Goal: a density of 4.647 g/cm³ for AlGa2As3 (Imm2), within 0.007 g/cm³, by tuning the biaxial strain in the (001) plane. Calculations: GFN1-xTB in tblite. For this, I am restricted to runs at -0.8, 0, +0.8 and +1.6 %.

First setting tried: 0 %. Result: 4.666 g/cm³. So far the result is too high. I know that stretching a crystal usually lowers its density, so the next setting to try was +1.6 %. It gave 4.597 g/cm³. The last two runs, joined by a straight line, point to about +0.44 %. The closest I can take is +0.8 %, which gives 4.632 g/cm³. No setting hits the target. 0 % and +0.8 % are neighbours, and 4.647 g/cm³ lies between their results, but neither is within tolerance. The closest is +0.8 % with 4.632 g/cm³. A straight line between the two reaches 4.647 g/cm³ at about +0.45 %.